Dependence of the volume per atom of CeAl2PbO6 (R32) on biaxial strain in the (0001) plane

The aim is to find the biaxial strain in the (0001) plane at which CeAl2PbO6 (R32) has a volume per atom of 10.71 Å³ within 0.03 Å³, using SevenNet-l3i5 calculations in SevenNet. Runs are available only at -3.6, -2.4, -1.2 and 0 %.

Run 1 at -1.2 %: 10.88 Å³.

The last result is too high. Given that stretching a crystal usually gives it more volume, the search continues with -2.4 %. The result there is 10.69 Å³.

The value falls inside the tolerance, and the search ends here.

The exact target of 10.71 Å³ would lie near -2.27 %, judging by interpolation between runs.